**Searching crystals that contain tin for a target minimum direct gap**

Goal of this workflow: among 9 crystals that contain tin, find one whose minimum direct gap is within 0.1 eV of 1.2 eV. The candidates are calculated one at a time in GPAW at the LDA level. We started from structures that had been relaxed with rev-vdW-DF2. Each candidate's mean atomic mass is available from the outset and is listed below.

```
candidate,mean atomic mass (u)
CuSn2SbBr8 (P4mm),88.5
Sn4Te2SeS (Pm),105.1
Sn4TeSeS2 (Pm),93.2
ZrSn2Se4S2 (P3m1),78.7
Ge2SnTe2Se (P3m1),99.7
PtSn3Se8 (C2/m),98.6
SnPb3S4 (P4mm),108.6
CdSn5O6 (P4mm),66.8
ZnSn3O4 (P4mm),60.7
```

Among crystals that contain tin, a higher mean atomic mass has mostly gone with a smaller minimum direct gap in earlier results, and the search uses this to choose candidates. We start with ZnSn3O4, which gives 1.6 eV. Too high, so we pick a candidate with a higher mean atomic mass. CuSn2SbBr8 has 88.5 u and gives 0.5 eV. Drawing a straight line through the two latest results, we expect the target near a mean atomic mass of 70.8 u. The closest remaining candidate is CdSn5O6 (66.8 u), which gives 1.0 eV. Summary of the search: the results so far, together with the rule that steered it, place the wanted mean atomic mass between 60.7 u and 66.8 u. None of the candidates left untried falls within those bounds, so the search ends with no match. The closest value came from CdSn5O6, at 1.0 eV.